We want to find which of 12 crystals of space group P2_1/c has a formation energy of -2.668 eV/atom, within 0.100 eV/atom. We calculate the formation energy for one candidate at a time with MACE-MPA-0 in MACE.

The table below lists the volume per atom for each candidate, taken from earlier calculations.

| candidate | volume per atom (Å³) |
|---|---|
| Ba2TaBiO6 | 16.224 |
| ZrSiO4 | 10.368 |
| La2YScO6 | 14.508 |
| Sr2TaInO6 | 13.873 |
| La2Te2BrCl | 29.651 |
| TaPO | 14.399 |
| IrRuSe4 | 18.321 |
| Y2Si2O7 | 13.315 |
| HfSnO4 | 12.661 |
| RhBi2 | 25.363 |
| ZnNiS4 | 16.421 |
| SnPS3 | 24.678 |

For crystals of space group P2_1/c, earlier results link a larger volume per atom to a higher formation energy in most cases, and this guides the choice.

The first candidate is ZnNiS4, and its formation energy is -0.293 eV/atom. Since the last value is too high, the next candidate is ZrSiO4, with a smaller volume per atom of 10.368 Å³. We obtain -3.011 eV/atom. Drawing a straight line through the last two points, we find the target at a volume per atom of roughly 11.132 Å³. We choose HfSnO4, whose volume per atom of 12.661 Å³ lies closest, and obtain -2.734 eV/atom. The search stops here, after three runs, because this crystal meets the target closely enough.